Goal: find, among 11 crystals that contain yttrium, a crystal whose maximum zone-centre phonon frequency without LO shift is 905 cm⁻¹ within 30 cm⁻¹. Calculations use PBEsol in VASP 6.6.1, one candidate at a time.

The table below collects the mean nearest-neighbour distance of each candidate, known from previous calculations.

| candidate | mean nearest-neighbour distance (Å) |
|---|---|
| La3YC (Pm-3m) | 2.8401 |
| YNbO4 (I4_1/a) | 1.9483 |
| YAlB2N4 (R3m) | 1.7022 |
| LuYO3 (R32) | 2.2003 |
| LuYMgO4 (I4mm) | 1.9979 |
| Cs2YAgBr6 (Fm-3m) | 2.9933 |
| LiYO2 (P6_3/mmc) | 1.9015 |
| YAl3 (Cu3Au type) | 2.9842 |
| Y3CdN (Pm-3m) | 2.5812 |
| CaYAsS (P4/mmm) | 2.8487 |
| YMg (CsCl type) | 3.2538 |

Guiding the choice: in earlier results for crystals that contain yttrium, those with a larger mean nearest-neighbour distance mostly had a lower maximum zone-centre phonon frequency without LO shift.

First candidate: YNbO4, with a maximum zone-centre phonon frequency without LO shift of 785 cm⁻¹. Below target, so the next pick is YAlB2N4, whose mean nearest-neighbour distance, 1.7022 Å, is smaller. Result: 1104 cm⁻¹. The linear estimate from the last two results is a mean nearest-neighbour distance of about 1.8557 Å. Of the crystals left, LiYO2, at 1.9015 Å, is nearest, and it gives 891 cm⁻¹. This is the crystal we were looking for, so the search stops here.